Goal: among 14 crystals that contain nickel, find one with a transverse speed of sound of 2.432 km/s, within 0.090 km/s. Transverse speed of sound is calculated one candidate at a time with PBEsol in VASP.

For each candidate, volume per atom is already known from earlier calculations:

\begin{tabular}{lr}
\hline
candidate & volume per atom (Å³) \\
\hline
LuNi2 (cubic Laves) & 14.116 \\
NiPdSn2 (P-3m1) & 18.224 \\
Ti4Ni4Si3Ge (P-43m) & 14.133 \\
YSc3Ni4Bi4 (P-43m) & 20.127 \\
ZnCdNiSn (P3m1) & 18.573 \\
Al2NiCu (Heusler) & 12.246 \\
Cd3Ni (Cu3Au type) & 17.166 \\
NiO (rock salt) & 8.694 \\
Co3NiSi8 (Pm-3m) & 12.569 \\
Co3Ni2Ru (Pmmm) & 10.926 \\
CoNiCu (I4mm) & 10.700 \\
CoNiRu2 (Pmmm) & 11.841 \\
TaAlNi2 (Heusler) & 12.966 \\
In4NiAg (P4/mmm) & 21.153 \\
\hline
\end{tabular}

Earlier results for crystals that contain nickel show that a larger volume per atom mostly comes with a lower transverse speed of sound. This guides the choice of candidate. The first crystal calculated is CoNiCu, with a transverse speed of sound of 3.151 km/s. The result is above target, so LuNi2, with a larger volume per atom of 14.116 Å³, is next. It gives 2.289 km/s. Line through the last two results: volume per atom ≈ 13.549 Å³. Nearest candidate left is TaAlNi2 at 12.966 Å³. It gives 2.418 km/s. That matches the target of 2.432 km/s, so this crystal is the answer. Search closed after three runs.